## Finding the pressure at which Si3Ge4Sn (Amm2) reaches a target volume per atom

We want the pressure at which Si3Ge4Sn (Amm2) has a volume per atom of 22.535 Å³. A tolerance of 0.060 Å³ is allowed. The runs use PET-MAD-S 1.6 in UPET 0.3.1. The setting is limited to a fixed set. It can take 0, 1, 2, 3 and 4 GPa, and nothing in between.

The search begins at 0 GPa, where the value is 23.120 Å³.

The value so far is too high. Since pressure lowers the volume per atom, the next setting is 2 GPa. It gives 22.506 Å³. Close enough. The search stops after two runs.